## Crystals that contain zirconium with a desired Young's modulus

Among 12 crystals that contain zirconium, we seek one with a Young's modulus of 102.4 GPa ± 8.0 GPa, computing candidates in turn with PET-MAD-S 1.6 using UPET. The volume per atom of each candidate is known from earlier calculations, as listed below.

| candidate | volume per atom (Å³) |
|---|---|
| ZrTa5Au2 (P-4m2) | 18.14 |
| ZrHfC2 (P4/mmm) | 12.83 |
| ZrTiSi2 (Pmn2_1) | 16.27 |
| ZrHfAl4C5 (R3m) | 11.92 |
| ZrRu (CsCl type) | 17.49 |
| Zr2TiNbN4 (C2/m) | 11.15 |
| Zr2HfTiSi8 (Cm) | 15.97 |
| Zr4GeBi7 (Pm) | 25.81 |
| ZrHfSi2 (Pmn2_1) | 17.31 |
| ZrHf3Si2N2 (Pm) | 14.90 |
| ZrHf3Si4C8 (Cm) | 12.70 |
| Zr2HfTiN4 (C2/m) | 11.42 |

Guided by earlier results, in which crystals that contain zirconium with a larger volume per atom mostly show a lower Young's modulus, the search proceeds accordingly.

1. ZrTiSi2 is tried first, with a Young's modulus of 222.0 GPa.
2. This is too high, so a crystal with a larger volume per atom follows: ZrTa5Au2 (18.14 Å³), giving 144.3 GPa.
3. The result exceeds the target. Next is Zr4GeBi7, with a larger volume per atom of 25.81 Å³, which yields 102.9 GPa.

This is the crystal sought, found after three runs.